## Which biaxial strain in the (001) plane gives the wanted mean nearest-neighbour distance for CuInS2 (I-42d)

The mean nearest-neighbour distance of CuInS2 (I-42d) should come to 2.347 Å, within 0.001 Å. The question is which biaxial strain in the (001) plane achieves this. Runs with PET-MAD-S 1.6 in UPET are used to find out. The search is limited to -2, -1, 0, +1 and +2 %. Runs cannot be made at any other setting.

The opening run uses 0 %. It yields 2.356 Å.

The value so far is too high. It is known that stretching a crystal usually moves its atoms apart. The next setting is therefore -2 %. It gives 2.347 Å.

The result meets the target of 2.347 Å within the tolerance. The search stops after two runs.